At which pressure the volume per atom of SiC (zinc blende) reaches 10.270 Å³, within 0.010 Å³, is determined below by a series of MEAM calculations in LAMMPS. The available runs are restricted to the settings 0, 2, 4 and 6 GPa.

The initial run is made at 0 GPa and gives 10.357 Å³. The last value was too high. Because pressure lowers the volume per atom, the search continued at 2 GPa, where the value is 10.268 Å³. With 10.268 Å³ at 2 GPa, the target of 10.270 Å³ is met. In total, two runs were needed.